We determine the biaxial strain in the (001) plane at which the density of Ga2In4As3P3 (Cm) reaches 5.08 g/cm³ within 0.01 g/cm³, using PET-MAD-S 1.6 calculations in UPET 0.3.1. Calculations are available only at the following settings: -1.5, -1, -0.5 and 0 %.

At 0 %, the initial calculation yields 5.05 g/cm³. It is known that stretching a crystal usually lowers its density. As the value so far is too low, the search moves to -1 %, which gives 5.12 g/cm³.

A straight line through the last two runs reaches the target at about -0.43 %. The nearest available setting, -0.5 %, gives 5.08 g/cm³. The target of 5.08 g/cm³ is thus reached within tolerance after three runs.

All runs described above are listed below in the order performed.

| strain (%) | density (g/cm³) |
|---|---|
| 0 | 5.05 |
| -1 | 5.12 |
| -0.5 | 5.08 |